The question here is at which biaxial strain in the (001) plane the mean nearest-neighbour distance of Sc3AlN4 (P2_1/m) reaches 2.142 Å, within 0.002 Å. We answer it with r2SCAN calculations in VASP. The settings we can run are -3.6, -2.4, -1.2 and 0 %, and those are the only ones available to us.

A first run at 0 % gives 2.170 Å.

The result is too high. It helps to recall that stretching a crystal usually moves its atoms apart. Following that, we try -1.2 %, which gives 2.156 Å.

A straight line through the two most recent points crosses the target at about -2.4 %. Running at the nearest setting, -2.4 %, gives 2.142 Å.

That falls within the tolerance, so we are done.